# Search over biaxial strain in the (0001) plane for a wanted mean nearest-neighbour distance in AlGaO3 (R3c)

Which biaxial strain in the (0001) plane brings the mean nearest-neighbour distance of AlGaO3 (R3c) to 1.876 Å within 0.001 Å? LDA runs in VASP 6.6.1 decide it. Choice of setting is restricted to -1, -0.5, 0, +0.5 and +1 %.

Run 1, at 0 %, gives 1.871 Å. Value too low. Because stretching a crystal usually moves its atoms apart, the search moves to +1 %. Result: 1.882 Å. By a linear estimate the target lies at about +0.45 %. Next run at +0.5 %, the nearest setting: 1.876 Å. This is within tolerance, and the search ends after three runs.